We look for the biaxial strain in the (0001) plane that gives ZnS (P6_3mc) a volume per atom of 19.808 Å³, within 0.040 Å³, using r2SCAN calculations in VASP 6.6.1. Runs can only be set up at the following settings: 0, +1, +2 and +3 %.

A first calculation at 0 % yields 19.553 Å³.

So far the result is too low, and it is known that stretching a crystal usually gives it more volume. The search therefore continues with +2 % and obtains 20.107 Å³.

A straight line through the last two runs reaches the target at about +0.9 %. The nearest available setting is +1 %, which gives 19.831 Å³.

Since this is within the tolerance, no further runs are needed. In total the search took three runs.